At what strain along [010] under uniaxial stress does the density of Zn2Cd4Te3Se3 (Cm) come to 5.458 g/cm³, within 0.004 g/cm³? To find out, calculations were run with PBE in VASP. Calculations are available only at the settings -3.6, -2.4, -1.2 and 0 %.

A first calculation at 0 % gives a value of 5.407 g/cm³. At this stage the value was too low. It is known that stretching a crystal usually lowers its density. The search therefore turned to -2.4 %, and the result was 5.459 g/cm³. The result falls within the tolerance, which ends the search after two runs.